We look for the biaxial strain in the (10-10) plane at which SrTiO3 (R-3) has a mean nearest-neighbour distance of 2.017 Å. A deviation of up to 0.002 Å is accepted. Each run is a rigid-ion Morse calculation with LAMMPS 22 Jul 2025. Runs can be done at -1.5, 0, +1.5 and +3 % and nowhere else. Any answer has to come from one of these settings.

At +3 %, the first calculation gives 2.048 Å. The last result is too high. The relevant physics is that stretching a crystal usually moves its atoms apart. 0 % lies on the side this suggests. Its result is 2.032 Å. A straight line through the last two points hits the target near -2.8 %. Running at -1.5 %, the closest setting, gives 2.018 Å. The result falls within the tolerance. The search is done, with three runs in total.

This table gathers all runs described so far. Each row is one run, in order.

| strain (%) | mean nearest-neighbour distance (Å) |
|---|---|
| 3 | 2.048 |
| 0 | 2.032 |
| -1.5 | 2.018 |